In this section I look among 13 crystals of space group P4mm for one whose Fermi velocity is 1.8 ×10⁵ m/s, to within 0.1 ×10⁵ m/s. Each candidate was calculated in turn with LDA, using VASP 6.6.1.

For each candidate I already have the volume per atom from previous calculations, which the following table lists.

| candidate | volume per atom (Å³) |
|---|---|
| NbPtIrRu | 14.8 |
| TiFeIrRe | 13.3 |
| TaAlCoRu | 13.4 |
| TaAlCoPt | 13.4 |
| TiFeCoRe | 12.2 |
| TaCoNiSi | 12.1 |
| TiFeRhRe | 13.1 |
| TiNbPtRu | 15.0 |
| Al2CuAg | 14.5 |
| TiFeNiRe | 12.3 |
| Ti2CuAu | 14.7 |
| AlCuO2 | 10.1 |
| NbAlPtRu | 14.5 |

For crystals of space group P4mm, previous results indicate that the Fermi velocity is mostly higher when the volume per atom is larger. This tells me which candidate to take next.

I began with TiNbPtRu, for which the Fermi velocity comes out as 3.6 ×10⁵ m/s. Too high. The next choice is therefore TaAlCoRu, with a smaller volume per atom of 13.4 Å³. Its result is 3.0 ×10⁵ m/s. A linear estimate from the last two results places the target near a volume per atom of 10.2 Å³. The closest remaining candidate is AlCuO2 (10.1 Å³), which gives 1.8 ×10⁵ m/s. That matches the target of 1.8 ×10⁵ m/s, and the search among the crystals is complete.